Looking for a target Young's modulus among crystals that contain selenium

Which of these 10 crystals that contain selenium has a Young's modulus of 64.4 GPa, within 1.0 GPa? We'll check them one by one, using HSE06 in VASP. Here is what earlier calculations give for the mean nearest-neighbour distance of each candidate.

```
candidate    structure  mean nearest-neighbour distance (Å)
GaCuSe2          I-42d                                2.430
MgCdSe2          P-4m2                                2.598
GaAgSe2          I-42d                                2.484
Al2CuAuSe4         I-4                                2.432
ScCuSe2           R-3m                                2.376
CaMgInAgSe4        I-4                                2.625
Cd2SeS            P3m1                                2.580
CdSe          wurtzite                                2.660
Ga2CuAgSe4         I-4                                2.454
Mg2AlAgSe4       I-42m                                2.474
```

Here is a useful trend. Among crystals that contain selenium, when the mean nearest-neighbour distance is larger, the Young's modulus is mostly lower. Earlier results show this. We follow it. Start with GaAgSe2. It comes out at 52.5 GPa. Too low. So next we want a smaller mean nearest-neighbour distance. That's GaCuSe2, at 2.430 Å. It gives 80.5 GPa. The straight line through the last two results hits the target near 2.461 Å in mean nearest-neighbour distance. Of the crystals left, Ga2CuAgSe4 is nearest, with 2.454 Å. It comes out at 65.0 GPa. That is within the tolerance of the target. So we have found it, after three runs.